The volume per atom of AgSiB (P6_3/mmc) as a function of pressure

At which pressure does the volume per atom of AgSiB (P6_3/mmc) reach 13.245 Å³, within 0.060 Å³? This is answered by calculations with optB86b-vdW in VASP. Runs can be carried out at 0, 2.5, 5, 7.5 and 10 GPa, and at no other setting.

A first calculation at 0 GPa gives 14.140 Å³. Result so far: too high. Physical basis for the next step: pressure lowers the volume per atom. Next setting: 5 GPa, giving 13.523 Å³. From a linear estimate based on the last two runs, the target should be reached at roughly 7.3 GPa. The nearest available setting is 7.5 GPa, so the next run is made there. It gives 13.264 Å³. This meets the target of 13.245 Å³ within the tolerance. The search is complete.